We determine the biaxial strain in the (001) plane at which the maximum zone-centre phonon frequency without LO shift of Al2Cu (antifluorite) reaches 293.80 cm⁻¹ to within 2.00 cm⁻¹, using LDA calculations in SIESTA 5.4.2. The settings considered here are limited to -3, -2, -1 and 0 %.

The search begins at -2 %, where the value is 323.53 cm⁻¹. As the result lies above the target and the direction of change is not yet known, a second calculation is carried out at -1 %. It gives 308.63 cm⁻¹.

A linear estimate from the two latest runs gives approximately 0.0 %. Running at the nearest available setting, 0 %, yields 294.01 cm⁻¹. Agreement with 293.80 cm⁻¹ is thus achieved within the tolerance, concluding the search after three runs.

The table below collects every run reported here, in the sequence in which it was performed.

\begin{tabular}{lr}
\hline
strain (\%) & max. phonon at Γ, no LO shift (cm⁻¹) \\
\hline
-2 & 323.53 \\
-1 & 308.63 \\
0 & 294.01 \\
\hline
\end{tabular}